Question: which of 11 crystals of space group C2/m has an effective hole mass of 0.50 mₑ, within 0.09 mₑ? We calculate the effective hole mass with PBEsol in VASP 6.6.1, one candidate at a time. Here is the band gap of each candidate, known from earlier calculations:

| candidate | band gap (eV) |
|---|---|
| Sc2AlGa2N5 | 1.2 |
| HfTi3O8 | 1.9 |
| SrCa2Te3 | 1.4 |
| Mg3Te2Se | 0.4 |
| La2Sc8AlInN12 | 0.5 |
| Ba2CuAg3O4 | 1.7 |
| Na2AlCoO4 | 1.1 |
| NaCrO2 | 1.4 |
| Zr3Ti2O10 | 2.3 |
| YSc6InN8 | 0.3 |
| HfCu2Se3 | 0.4 |

For crystals of space group C2/m, earlier results point one way: a larger band gap mostly comes with a larger effective hole mass. The choice of candidate follows this.

Starting with Na2AlCoO4, we get an effective hole mass of 4.77 mₑ. Too high, so we go to a smaller band gap: YSc6InN8 (0.3 eV), which gives 0.38 mₑ. Too low, so we go to a larger band gap: Mg3Te2Se (0.4 eV), which gives 0.30 mₑ. Mg3Te2Se moves us away from the target instead of toward it. The band gap alone does not settle it. We go on searching. Since that is too low, we pick a crystal with a larger band gap, namely La2Sc8AlInN12 at 0.5 eV. It gives 0.49 mₑ. So this is the crystal we were looking for.